The aim is to find the pressure that brings the lattice parameter a of WSi2 (I4/mmm) to 3.1512 Å within 0.0030 Å, using PBEsol calculations performed in VASP 6.6.1. The available runs are restricted to the settings 0, 4, 8, 12 and 16 GPa.

The search starts at 0 GPa, where the result is 3.2039 Å. The last value was too high. Because pressure usually shortens the lattice parameters, the search continued at 4 GPa, where the value is 3.1849 Å. A linear estimate from the last two runs places the target near 11.1 GPa. The closest setting available, 12 GPa, yields 3.1508 Å. This lies within the tolerance, and the search is complete after three runs.